# Finding the biaxial strain in the (0001) plane at which ZnS (P6_3mc) reaches a target volume per atom

We want the biaxial strain in the (0001) plane at which ZnS (P6_3mc) has a volume per atom of 19.320 Å³. A tolerance of 0.030 Å³ is allowed. The runs use Stillinger-Weber in LAMMPS 22 Jul 2025. Runs are possible only at -4.5, -3, -1.5 and 0 %.

Starting at -1.5 % gives 19.509 Å³. The current result is too high. We know that stretching a crystal usually gives it more volume. So we move to -4.5 %. The result there is 19.128 Å³. A straight line through the last two runs reaches the target at about -3.0 %. The nearest available setting is -3 %. It gives 19.309 Å³. The result lies within the tolerance, so the search is over.